Among 13 crystals that contain aluminium, one with a band gap of 4.248 eV, to within 0.100 eV, is sought. Each candidate is calculated in turn with revPBE in PySCF. Before these calculations, all structures had been relaxed with PBE. For each candidate, the mean atomic mass is known in advance:

| candidate | mean atomic mass (u) |
|---|---|
| ScAl2InN4 (P3m1) | 33.72 |
| Al3GaAsP3 (Pmm2) | 39.81 |
| Al2SbAs (P-4m2) | 62.66 |
| GaAlSb2 (P-4m2) | 85.06 |
| AlGaSbN (P3m1) | 58.12 |
| AlN (wurtzite) | 20.49 |
| Al4Sb3As (P-43m) | 68.52 |
| AlSb (zinc blende) | 74.37 |
| Gd3AlGe (Pm-3m) | 114.27 |
| AlInP2 (P-4m2) | 50.94 |
| LaAlO3 (cubic perovskite) | 42.78 |
| GaAlAs2 (P-4m2) | 61.64 |
| AlAg (Pmmn) | 67.43 |

Earlier results for crystals that contain aluminium show that those with a higher mean atomic mass mostly have a smaller band gap. This trend guided the choice of candidates.

A first calculation for AlGaSbN yields 0.000 eV.

This is too low, so a crystal with a lower mean atomic mass is next: AlN, at 20.49 u. It gives 4.204 eV.

This is the crystal sought. The search took two runs.